To find which of 9 crystals of two elements reaches an effective electron mass of 0.34 mₑ within 0.01 mₑ, we ran SCAN calculations in VASP, one candidate at a time. Values of band gap for all candidates were available from earlier calculations:

| candidate | band gap (eV) |
|---|---|
| PbSe (rock salt) | 0.567 |
| AlP (zinc blende) | 1.917 |
| CaTe (rock salt) | 1.949 |
| SnO2 (Pbcn) | 1.977 |
| MgS (wurtzite) | 4.185 |
| BP (wurtzite) | 1.229 |
| SiS2 (P3_221) | 2.853 |
| CaS (rock salt) | 2.811 |
| Si13Ge (R3) | 0.812 |

We used a trend from earlier results for crystals of two elements: those with a larger band gap mostly have a larger effective electron mass.

We started with Si13Ge, which gave 0.26 mₑ.

The result fell short of the target, so we went to BP, whose band gap of 1.229 eV is larger. It gave 0.34 mₑ.

So this was the crystal in question, found after two runs.